The question here: at what strain along [001] under uniaxial stress does the minimum direct gap of Si2GeN4 (P2_1/m) reach 3.450 eV, within 0.010 eV? We answer it with PBE calculations in GPAW with local orbitals. Only the settings 0, +0.8, +1.6 and +2.4 % can actually be computed here.

We start at 0 % and get 3.619 eV. We started at the edge of the range and landed too high. From here the search can only go one way, so we try +0.8 %. This gives 3.537 eV. The last two runs, joined by a straight line, point to roughly +1.65 %. We take +1.6 %, the nearest option, which gives 3.448 eV. That is within the tolerance, so the search ends here after three runs.

The table below lists all the runs described above, in the order they were made.

| strain (%) | minimum direct gap (eV) |
|---|---|
| 0 | 3.619 |
| 0.8 | 3.537 |
| 1.6 | 3.448 |